We look for the biaxial strain in its plane at which Sb2Te3 (single layer) has an ionisation energy of 5.09 eV, within 0.02 eV, and run PBE calculations in the unnamed code to find it. For this question, the data set offers runs at -2, -1, 0, +1 and +2 % and nowhere else.

We start at -1 % and obtain 4.94 eV. That is too low, and one run does not show which way to go, so a second run follows at -2 %. It gives 4.81 eV.

A straight line through the two latest runs hits the target at roughly +0.2 %. At 0 %, the nearest available setting, the result is 5.02 eV. Drawing a straight line through the last two results, we expect the target at about +0.7 %. The run at +1 %, the nearest option, yields 5.08 eV. With this result inside the tolerance, the search is complete.